A crystal of required minimum direct gap, sought among crystals of space group P-4m2

This entry seeks a crystal with a minimum direct gap of 1.60 eV, within 0.09 eV, among 10 crystals of space group P-4m2. Each candidate is calculated in turn with HSE06, using VASP. The geometries were taken from an earlier relaxation with PBEsol. The mean atomic mass of each candidate is already known and is listed below.

| candidate | mean atomic mass (u) |
|---|---|
| ScGaN2 | 36 |
| SiSnC2 | 43 |
| SiGeSn2 | 85 |
| GeSiC2 | 31 |
| Zn2SeS | 60 |
| In3AuP2Te2 | 107 |
| CsLiSnN2 | 57 |
| HgCdTe2 | 142 |
| ScBN2 | 21 |
| ZnHgS2 | 83 |

Earlier results for crystals of space group P-4m2 show that those with a higher mean atomic mass mostly have a smaller minimum direct gap. This guides the choice of candidate.

The first calculation, for GeSiC2, yields 2.64 eV.

With the result above the target, Zn2SeS follows, having a mean atomic mass of 60 u, which is higher. Its result is 2.85 eV.

The value for Zn2SeS departs from the target rather than approaching it, so the mean atomic mass is only a partial guide. With the result above the target, In3AuP2Te2 follows, having a mean atomic mass of 107 u, which is higher. Its result is 0.25 eV.

From the last two results, a linear estimate suggests a mean atomic mass of about 83 u. The remaining candidate nearest to this is ZnHgS2 (83 u), giving 1.64 eV.

The result falls within the tolerance of the target, so this is the crystal being sought.